Screening films that contain phosphorus by ionisation energy

We searched 13 films that contain phosphorus for an ionisation energy of 5.665 eV (tolerance 0.030 eV), calculating one candidate after another with PBE in GPAW 26.7.0.

From earlier calculations, the candidates have the following mean nearest-neighbour distances:

| candidate | crystal structure | film | mean nearest-neighbour distance (Å) |
|---|---|---|---|
| InBP2(11-20) | P3m1 | 7.3 Å | 2.100 |
| In4SbAsP2(11-20) | – | 9 Å, As at the surface | 2.627 |
| AlInP2(11-20) | R3m | 10.1 Å | 2.411 |
| Al5AsP4(100) | I-4 | 4.4 Å | 2.306 |
| AlP(10-10) | wurtzite | 13.4 Å | 2.348 |
| Li3PSe4(100) | I-42m | 14.9 Å | 2.340 |
| Al6SbAs4P(010) | Cm | 18.4 Å | 2.455 |
| Al4SbAsP2(010) | Cm | 10.1 Å | 2.414 |
| Al3AsP2(010) | Imm2 | 17.8 Å | 2.385 |
| InP(11-20) | wurtzite | 8.4 Å | 2.538 |
| Al2GaP3(11-20) | P3m1 | 5.8 Å | 2.362 |
| Na3P(0001) | P6_3/mmc | 8.8 Å | 2.908 |
| In2AsP(11-20) | R3m | 8.6 Å | 2.580 |

Among earlier results for films that contain phosphorus, those with a larger mean nearest-neighbour distance mostly have a lower ionisation energy, which guides the choice here. First up is Al2GaP3(11-20): its ionisation energy comes out at 5.593 eV. Since the value falls short, we chose AlP(10-10), with a smaller mean nearest-neighbour distance of 2.348 Å, and obtained 5.682 eV. That identifies the crystal sought, and no further candidates are needed.